Finding the wanted entropy at 298 K among crystals that contain sulfur

The task is to find, among 12 crystals that contain sulfur, a crystal with an entropy at 298 K of 37.32 J/(K·mol of atoms), to within 0.90 J/(K·mol of atoms). Each candidate is calculated separately with PBEsol in VASP 6.6.1.

The following table gives the volume per atom of the candidates, taken from earlier calculations.

```
candidate          volume per atom (Å³)
CoAsS (P2_13)                    13.850
MgCdS2 (R3m)                     23.639
TiS (NiAs type)                  14.288
ZrSnS4 (I-4)                     27.861
Y4Se3S (Pm-3m)                   22.377
Cu2ZnSnS4 (I-42m)                19.434
Y4SeS3 (Pm-3m)                   21.023
CdHgSeS (P3m1)                   26.878
Ba2SeS (P4/mmm)                  33.469
Y2Tl2Te3S (Cm)                   30.878
HfGeS (P4/nmm)                   16.862
Ba4SeS3 (Pm-3m)                  32.608
```

For crystals that contain sulfur, earlier results link a larger volume per atom to a higher entropy at 298 K in most cases. The choice of candidates follows this rule.

First we calculate TiS: the entropy at 298 K is 21.44 J/(K·mol of atoms). This is too low, so the next candidate has a larger volume per atom: ZrSnS4, with 27.861 Å³. It gives 36.16 J/(K·mol of atoms). Drawing a straight line through the last two results gives a volume per atom of about 28.931 Å³ for the target. Next, then, is Y2Tl2Te3S (30.878 Å³), with 47.28 J/(K·mol of atoms). The search ends without a match. Based on the results so far and the search rule, the wanted crystal should have a volume per atom between 27.861 Å³ and 30.878 Å³, but none of the untried candidates falls in that range. The closest result came from ZrSnS4, with 36.16 J/(K·mol of atoms).